The task is to find the biaxial strain in the (100) plane that brings the band gap of LuYSi2O7 (C2/m) to 4.720 eV within 0.007 eV. I use LDA in GPAW for each run. Before these calculations, I relaxed the crystal structures with r2SCAN. Runs are only possible at -1.5, -1, -0.5 and 0 %.

Starting at 0 %, I get 4.584 eV. I began with the setting at the end of the range. The value there is too low, so the remaining candidates all lie on one side, and I continue with −1 %, which gives 4.677 eV. A linear estimate from the last two runs puts the target at about −1.46 %. I use the nearest setting, −1.5 %, and obtain 4.721 eV. This satisfies the tolerance, so no further run is needed.